Search over pressure for a chosen lattice parameter c of ZnSnTe2 (R-3m)

The task is to find the pressure at which ZnSnTe2 (R-3m) has a lattice parameter c of 20.45 Å, to within 0.02 Å. I use PBEsol in GPAW for the runs. In this workflow I am limited to the settings 0, 1, 2, 3 and 4 GPa.

My first run is at 0 GPa and gives 20.73 Å. The value so far is too high. Since pressure usually shortens the lattice parameters, I moved to 1 GPa, which gave 20.62 Å. A straight line through the last two runs reaches the target at about 2.5 GPa. The nearest available setting is 3 GPa, which gives 20.45 Å. That is within the tolerance, so the search stops here.